### Finding the share of Ga replaced by Al that gives InGaZnO4 (R3m) its desired lattice parameter c

At which share of Ga replaced by Al does the lattice parameter c of InGaZnO4 (R3m) reach 26.005 Å, within 0.010 Å? Calculations with PBE in VASP are used to answer this question. Calculations are available only at the following settings: 0, 33.3, 66.7 and 100 %.

A first calculation at 0 % yields 26.149 Å. Since the first run already used an extreme setting and its result came out too high, there was no choice about the direction of the next step. That step was 33.3 %, with a result of 26.078 Å.

A linear estimate from the two most recent results points to roughly 68 %. The closest setting that can be used is 66.7 %, and it yields 26.011 Å. This meets the target within the tolerance, and three runs were needed in all.

All runs mentioned in the preceding account appear in the table below, listed in the order in which they were performed.

| share replaced (%) | c (Å) |
|---|---|
| 0 | 26.149 |
| 33.3 | 26.078 |
| 66.7 | 26.011 |